We search for the share of Se replaced by S at which the mean nearest-neighbour distance of ZrHfSnSe6 (single layer) equals 2.529 Å within 0.007 Å, using optB88-vdW in CP2K. Runs can only be done at 0, 16.7, 66.7, 83.3 and 100 %. Nothing in between is available.

At 16.7 %, the first calculation yields 2.631 Å. Too high so far, and one run alone gives no direction. At 0 %, the second run yields 2.674 Å. From a linear estimate through the last two points, the target lies near 56 %. The closest available setting, 66.7 %, yields 2.564 Å.

Joining the last two results by a straight line gives about 88 % for the target. At 83.3 %, the nearest setting, the result is 2.553 Å. The value moved toward the target without reaching it. Going further, to 100 %, gives 2.530 Å. This lies within the tolerance, and the search ends.